**Which strain along [0001] under uniaxial stress gives KZnAs (P6_3/mmc) the band gap I wanted**

Here the goal is a band gap of 0.35 eV for KZnAs (P6_3/mmc), to within 0.01 eV, by adjusting the strain along [0001] under uniaxial stress. I did the calculations with PBEsol in Quantum ESPRESSO. The only settings I can do runs at are 0, +1.2, +2.4 and +3.6 %.

My first run was at 0 %, which gives 0.40 eV. With the first run placed at one end of the range of settings and its result too high, all remaining candidates lie on a single side. Among them, +1.2 % comes next, and it gives 0.38 eV. That step went the right way but not far enough, so I went further, to +2.4 %. It gives 0.34 eV. That meets the target within the tolerance, after three runs. An interpolation between the runs puts the exact value of 0.35 eV at about +2.10 %.